### Matching a prescribed density within a set of crystals of space group C2

One at a time, 13 crystals of space group C2 are calculated with r2SCAN in the unnamed plane-wave code until one gives a density of 4.6 g/cm³ within 0.2 g/cm³.

Each candidate's mean atomic mass, available beforehand, is tabulated below.

```
candidate     mean atomic mass (u)
TiSi2GeO8                       25
Cd3Cu2Sn3O8                     59
Si2SnO6                         30
Cd2Ge2Sb3P                      96
Al2Ga4P5N                       42
Si3Ge3N8                        30
Ga4Cu2P2Se3S                    61
Si2CO6                          18
Zr2Hf4C5N                       81
Hg2Ge2Sb3P                     118
LaYSi2O7                        36
AlGaCu2Se2S2                    56
Al2GaAg3Se6                     77
```

Among crystals of space group C2, a higher mean atomic mass has mostly gone with a higher density in earlier results. The choice of candidates follows this trend.

First in line is Cd2Ge2Sb3P, with a density of 5.5 g/cm³. Next is Zr2Hf4C5N, whose mean atomic mass of 81 u is lower. Its result is 10.7 g/cm³. For Zr2Hf4C5N, the value departs from the target despite the guidance from mean atomic mass. Other factors evidently matter, and the search goes on. Since the value is too high, Si2CO6 is tried next, having a lower mean atomic mass of 18 u. It yields 3.0 g/cm³. Since the value is too low, Al2Ga4P5N is tried next, having a higher mean atomic mass of 42 u. It yields 3.8 g/cm³. From a straight line through the two latest points, the target lies near a mean atomic mass of 66 u. We calculate Ga4Cu2P2Se3S, at 61 u, and obtain 4.9 g/cm³. Next comes AlGaCu2Se2S2, whose mean atomic mass of 56 u is closest to the linear estimate of 56 u. Its result is 4.6 g/cm³. This identifies the crystal sought, which concludes the search.